At what biaxial strain in the (001) plane does BiI (C2/m) reach a mean nearest-neighbour distance of 3.091 Å, within 0.001 Å? To find out, I run calculations with PET-MAD-S 1.6+D3(BJ) in UPET 0.3.1. The calculations can be set up at 0, +1.5, +3 and +4.5 %, and at no other settings.

Starting at +4.5 %, the calculation gives 3.107 Å. The value so far is too high. Since stretching a crystal usually moves its atoms apart, the next run moves to +3 %, which gives 3.100 Å. From the last two runs, a linear estimate gives +1.1 %. The closest setting available is +1.5 %, and it gives 3.091 Å. This meets the target of 3.091 Å within the tolerance, which ends the search.